Searching crystals of space group Pmm2 that contain sulfur for a chosen band gap

Candidate by candidate, r2SCAN calculations in GPAW 26.7.0 test 14 crystals of space group Pmm2 that contain sulfur for a band gap within 0.100 eV of 1.483 eV. Each candidate's formation energy comes from earlier calculations and appears in the table below.

```json
[
  {"candidate": "Cd4Te2SeS", "formation energy (eV/atom)": -0.6486},
  {"candidate": "InCuSeS", "formation energy (eV/atom)": -0.6032},
  {"candidate": "Cd2Hg2Te2SeS", "formation energy (eV/atom)": -0.4356},
  {"candidate": "Mg2Zn2SeS3", "formation energy (eV/atom)": -1.2735},
  {"candidate": "Mg3ZnSeS3", "formation energy (eV/atom)": -1.4341},
  {"candidate": "Cd3HgSe2S2", "formation energy (eV/atom)": -0.6504},
  {"candidate": "Zn2Cd2TeSe2S", "formation energy (eV/atom)": -0.7339},
  {"candidate": "Zn4Te2SeS", "formation energy (eV/atom)": -0.7054},
  {"candidate": "HgSnTeS", "formation energy (eV/atom)": -0.2067},
  {"candidate": "GaCuSeS", "formation energy (eV/atom)": -0.6343},
  {"candidate": "Hg8Te6SeS", "formation energy (eV/atom)": -0.2264},
  {"candidate": "SnPbTeS", "formation energy (eV/atom)": -0.3999},
  {"candidate": "AlAgTeS", "formation energy (eV/atom)": -0.3855},
  {"candidate": "Zn4TeSe2S", "formation energy (eV/atom)": -0.7963}
]
```

For crystals of space group Pmm2 that contain sulfur, earlier results link the two properties in opposite directions: where the formation energy is higher, the band gap is mostly smaller. That pattern steers the search. We begin with Cd3HgSe2S2, which gives 0.741 eV. The result falls short. The next candidate, Zn2Cd2TeSe2S, has a lower formation energy of -0.7339 eV/atom and yields 1.106 eV. A linear estimate places the target at a formation energy of about -0.8201 eV/atom. The candidate nearest to that is Zn4TeSe2S, at -0.7963 eV/atom, and it gives 1.506 eV. That matches the target of 1.483 eV, and the search ends after three runs.